The question is which of 10 crystals that contain iridium has a density of 13.277 g/cm³, within 0.200 g/cm³. To answer it, the density is calculated with PBEsol in VASP 6.6.1, one candidate after the other. The table below lists the mean atomic mass of each candidate, which is already known.

\begin{tabular}{lrr}
\hline
candidate & structure & mean atomic mass (u) \\
\hline
Ir3RuSi3Ge & R3 & 104 \\
PtIrGe2 & Pmn2\_1 & 133 \\
PdIrSi & P-62m & 109 \\
DyIr3B2 & P6/mmm & 127 \\
CuIr2 & fluorite & 149 \\
NiIrRuGe & P4mm & 106 \\
IrRuSiGe & Pmn2\_1 & 99 \\
IrPb & P6/mmm & 200 \\
Al2CuPt2Ir & P-4m2 & 117 \\
Ir4Si3Ge & Pmc2\_1 & 116 \\
\hline
\end{tabular}

Among crystals that contain iridium, a higher mean atomic mass mostly goes with a higher density, according to earlier results. The search uses this to choose the next candidate. The first candidate is PtIrGe2, and its density comes out as 14.069 g/cm³. This is too high, so a crystal with a lower mean atomic mass is tried next: Ir4Si3Ge, whose mean atomic mass is 116 u. It gives 13.374 g/cm³. This crystal is the one that was looked for, and the search ends here.